### Finding the biaxial strain in the (0001) plane at which K4ZnP2 (R-3m) reaches a set volume per atom

This search looks for the biaxial strain in the (0001) plane that gives K4ZnP2 (R-3m) a volume per atom of 36.2 Å³, within 0.1 Å³. All runs use revPBE in SIESTA. The choice is limited to -0.5, 0, +0.5 and +1 %. Runs at other settings are not possible.

First setting -0.5 %. The value comes out as 35.3 Å³. The result is too low. From physics, stretching a crystal usually gives it more volume. That points to 0 % as the next setting. 0 % gives 35.5 Å³. The change was in the right direction. A further step to +0.5 % gives 35.9 Å³. The last two points on a straight line give about +0.88 % for the target. The run goes to +1 %, the nearest option, and gives 36.1 Å³. The target was 36.2 Å³. This result is within the tolerance. No further runs are needed.

All runs are listed below in the order they were made.

```json
[
  {"strain (%)": -0.5, "volume per atom (Å³)": 35.3},
  {"strain (%)": 0, "volume per atom (Å³)": 35.5},
  {"strain (%)": 0.5, "volume per atom (Å³)": 35.9},
  {"strain (%)": 1, "volume per atom (Å³)": 36.1}
]
```